This search looks for the biaxial strain in the (001) plane that gives ZnS (zinc blende) a band gap of 1.82 eV, within 0.01 eV. All runs use PBE in GPAW. Calculations can be done for -1.2, 0, +1.2 and +2.4 % and for no other settings.

The first run is at +1.2 %. It gives 1.92 eV. This is too high. One run does not show which way to go, so a second run is made at −1.2 %. It gives 2.03 eV. By a straight line through the last two results, the target lies near +3.4 %. +2.4 % is the closest setting available. It yields 1.82 eV. The value is within the tolerance. The target was 1.82 eV. Runs made: three runs.